This search looks for the pressure that gives Li2O (antifluorite) a volume per atom of 7.76 Å³, within 0.04 Å³. All runs use PBEsol in Quantum ESPRESSO. Runs can only be done at the following settings: 0, 2.5, 5 and 10 GPa.

We start at 0 GPa and get 8.02 Å³. We know that pressure lowers the volume per atom. With the current value too high, that points toward 5 GPa, which comes out at 7.60 Å³. The last two runs, joined by a straight line, point to about 3.1 GPa. So we take 2.5 GPa, the closest available setting, which gives 7.79 Å³. That lands within the tolerance, so we are done after three runs.